The task for CdO (rock salt) is to find the pressure that brings its lattice parameter a to 4.6283 Å, within 0.0050 Å, using PBEsol calculations in GPAW 26.7.0. Runs can be done at 0, 3, 6 and 12 GPa only.

Starting point 0 GPa yields 4.6864 Å.

With the value too high and the fact that pressure usually shortens the lattice parameters, 6 GPa is the next setting to run. It yields 4.6287 Å.

That is within tolerance, so the search stops here.